For Ti2N (rutile), I look for the share of Ti replaced by V at which the lattice parameter a comes to 4.91 Å, within 0.01 Å, using HSE06 in the unnamed plane-wave code. I can run the calculations at 0, 6.25, 12.5 and 25 % and at no other settings.

My first run is at 12.5 %. It gives 4.88 Å.

Too low so far, and one point does not show which way to move. A second run at 0 % gives 4.91 Å. This meets the target 4.91 Å within the tolerance, so no further runs are needed.